The question is which of 11 crystals that contain tellurium has a band gap within 0.07 eV of 1.69 eV. Calculations with HSE06@PBE in GPAW 26.7.0 are made for one candidate after another. Each crystal structure had first been relaxed using r2SCAN.

The following table lists the mean atomic mass, which is known for every candidate.

```
candidate	structure	mean atomic mass (u)
Zn3TeSeS	Imm2	72.5
Zn3CdTe3Se	R3m	96.3
Mg2TeSe	R3m	63.8
Mg3CdTeS3	P3m1	51.1
Mg2TeS	P3m1	52.1
Cd12TeSeS10	P1	78.2
Pb4TeSeS2	C2/m	137.4
PbTeO3	P2_1/m	76.6
MgPb2Te2Se	I4mm	128.8
NaLiY2Te4	Cm	89.8
LiGaTe2	I-42d	83.0
```

Within crystals that contain tellurium, earlier results show a trend. Those whose mean atomic mass is higher mostly have a band gap that is smaller. This trend guides which candidate is taken next. The search starts with PbTeO3, which gives 3.44 eV. Since the result is too high, Pb4TeSeS2 is chosen next for its higher mean atomic mass of 137.4 u. It yields 0.86 eV. Since the result is too low, Zn3CdTe3Se is chosen next for its lower mean atomic mass of 96.3 u. It yields 1.65 eV. This crystal is therefore the one that was sought.